We want to find the pressure at which MnCoSb2As2 (Pm) has a mean nearest-neighbour distance of 2.4051 Å, to within 0.0040 Å. The calculations use PET-OMat-S in UPET. In this set of calculations, runs are possible at 0, 4, 8, 12 and 16 GPa and nowhere in between.

Starting at 0 GPa, we obtain 2.4482 Å. So far the result is too high. We know that pressure usually brings the atoms closer together. That points us to 8 GPa, and this run gives 2.4054 Å. This is within the tolerance, and no further runs are needed.